Goal of this workflow: among 12 crystals of two elements, find one whose band gap is within 0.2 eV of 2.7 eV. The candidates are calculated one at a time in the unnamed plane-wave code at the r2SCAN50 level. The following table gives the mean atomic mass of each candidate, known before the search starts.

| candidate | mean atomic mass (u) |
|---|---|
| KBr (rock salt) | 60 |
| PbS (rock salt) | 120 |
| CrBr2 (C2/m) | 71 |
| InAs (zinc blende) | 95 |
| ZnS (zinc blende) | 49 |
| ZnSe (zinc blende) | 72 |
| NaCl (rock salt) | 29 |
| TlCl (CsCl type) | 120 |
| CaS (rock salt) | 36 |
| MgI2 (CdI2 type) | 93 |
| GaAs (zinc blende) | 72 |
| GaSb (zinc blende) | 96 |

Previous results for crystals of two elements show band gap mostly decreasing as mean atomic mass increases, so the candidates are chosen with that in mind.

1. Our first calculation is for CrBr2, with a result of 7.4 eV.
2. Above target. Going to a higher mean atomic mass, we calculate PbS (120 u) and get 2.7 eV.

That matches 2.7 eV within the tolerance, so this crystal is the one, found after two runs.